At which pressure does the lattice parameter a of Ru2Mo2CN3 (P3m1) come to 2.8938 Å? The tolerance is 0.0020 Å. To answer this, I ran PBE calculations in VASP. The calculations can only be done at 0, 4, 8 and 12 GPa.

A first run is made at 0 GPa. It gives 2.9094 Å. So far the result is too high. Since pressure usually shortens the lattice parameters, the next setting should be 8 GPa. The run with 8 GPa gives 2.8769 Å. A straight line through the last two runs reaches the target at about 3.8 GPa. The nearest available setting is 4 GPa. It gives 2.8930 Å. This is within the tolerance. The search is complete.